The goal is a uniaxial stress of -0.216 GPa for RbNaS (P4/nmm), within 0.030 GPa. We vary the strain along [001] under uniaxial stress and calculate with LDA in SIESTA. Calculations are available only at -1, -0.5, +0.5 and +1 %.

Run one uses +1 % and gives 0.250 GPa. The current result is too high. It is known that more stretching needs more tensile stress. The search therefore moves to +0.5 %, which gives 0.129 GPa. A straight line through the last two runs reaches the target at about -0.93 %. The nearest available setting is -1 %. It gives -0.289 GPa. The results at -1 % and +0.5 % lie on either side of the target. A run at -0.5 % gives -0.136 GPa. Results for -1 % and -0.5 % enclose the target of -0.216 GPa. These settings are neighbours, and both miss the tolerance. The best result is -0.289 GPa, for -1 %. Interpolating linearly gives an estimate of about -0.76 %.